**Tuning the ionisation energy of ZnCdCl4 (single layer) by biaxial strain in its plane**

The aim is the biaxial strain in its plane that brings the ionisation energy of ZnCdCl4 (single layer) to 9.006 eV within 0.005 eV. The calculations use HSE06@PBE in GPAW. Structural relaxation had been carried out with PBE before the present calculations. Calculations are available only at 0, +1, +2 and +3 %.

A first run at 0 % returns 8.952 eV. Starting from an extreme setting, the first run fell short of the target. With one side of the range excluded, +1 % was chosen next and gave 8.992 eV. The change went the right way but fell short. Continuing to +2 % gives 9.018 eV. Between +1 % and +2 %, two adjacent settings, the result passes through 9.006 eV without either run falling within the tolerance. The search thus ends without a match. The nearest result, 9.018 eV, belongs to +2 %, and interpolation places the target at about +1.5 %.